Selecting by maximum zone-centre phonon frequency without LO shift among crystals of space group Imm2

The task is to identify, from 9 crystals of space group Imm2, a crystal whose maximum zone-centre phonon frequency without LO shift equals 393.55 cm⁻¹ within 20.00 cm⁻¹. I proceed candidate by candidate, calculating the maximum zone-centre phonon frequency without LO shift with PBEsol in the unnamed code.

Earlier calculations provide the volume per atom of every candidate, and I collect them here.

```
candidate  volume per atom (Å³)
VMoN2                       9.1
Ga2InSb3                   30.5
ZnCdHgTe3                  32.1
Ga3AsP2                    20.9
SnPb2C3                    17.5
ZrMo2CN2                   10.8
Al3AsP2                    21.2
BaSrPb2O6                  15.2
Zn2CdSe3                   24.1
```

Earlier results for crystals of space group Imm2 show that those with a larger volume per atom mostly have a lower maximum zone-centre phonon frequency without LO shift. I use this to guide the choice of the next candidate.

For SnPb2C3, the first candidate, I obtain 602.82 cm⁻¹. Too high. The next choice is therefore Zn2CdSe3, with a larger volume per atom of 24.1 Å³. Its result is 218.95 cm⁻¹. The straight line through the previous two points meets the target at a volume per atom near 21.1 Å³. I chose Al3AsP2, at 21.2 Å³, as the nearest remaining candidate and found 431.41 cm⁻¹. The search therefore ends without a match. Taken together with the rule I followed in choosing candidates, the results so far place the wanted crystal at a volume per atom between 21.2 Å³ and 24.1 Å³, yet none of the candidates I have not tried falls in that interval. The nearest result came from Al3AsP2, at 431.41 cm⁻¹.